## Finding a crystal with a target band gap among crystals that contain scandium

We want to find, among 13 crystals that contain scandium, one with a band gap of 3.434 eV (within 0.090 eV). Each candidate is calculated in turn using LDA in CP2K.

The mean nearest-neighbour distance values below come from earlier calculations, one for each candidate.

```
candidate      structure  mean nearest-neighbour distance (Å)
ScN          zinc blende                               2.0798
ScNO4           I4_1/amd                               1.4893
Sc2Se3             P-3m1                               2.6105
La2Sc2InN5          C2/m                               2.2946
Sc2Ge2O5           P-3m1                               2.1645
ScGa5N6             P3m1                               1.9520
ScSe           rock salt                               2.6717
ScCu2Si2          I4/mmm                               2.3965
ScIn3O6               Cm                               2.0585
Sc3GaN4            P-43m                               2.0175
Sc3GaInN5            R3m                               2.1994
ScCuSn2O6           Amm2                               1.9729
Sc2GeSb2Te7         P3m1                               2.8953
```

Earlier results show that, for crystals that contain scandium, those with a larger mean nearest-neighbour distance mostly have a smaller band gap. The choice of candidates follows this.

The first candidate, Sc2Ge2O5, gives 0.880 eV. That falls short, so the next candidate is ScGa5N6, with a smaller mean nearest-neighbour distance of 1.9520 Å. Its result is 2.119 eV. The value is below the target. A crystal with a smaller mean nearest-neighbour distance is needed, so I took ScNO4 (mean nearest-neighbour distance of 1.4893 Å), and it gives 3.418 eV. With this result the crystal counts as a match for 3.434 eV, and no further candidates need to be checked.